# Density of Ba2ZrSnO6 (P4/mmm) as a function of biaxial strain in the (110) plane

For Ba2ZrSnO6 (P4/mmm), we searched for the biaxial strain in the (110) plane at which the density equals 6.63 g/cm³ to within 0.02 g/cm³, using PBEsol as implemented in VASP. Only the settings -2.4, -1.2, 0, +1.2 and +2.4 % are accessible in these calculations.

The first run, at +2.4 %, gives 6.51 g/cm³.

At this point the value is too low. It is known that stretching a crystal usually lowers its density. Following this, we chose 0 %, which gives 6.74 g/cm³.

Fitting a straight line to the last two points gives an estimate of about +1.1 %. The next run is at the nearest available setting, +1.2 %, and gives 6.62 g/cm³.

This is within the tolerance of the target, and the search ends here.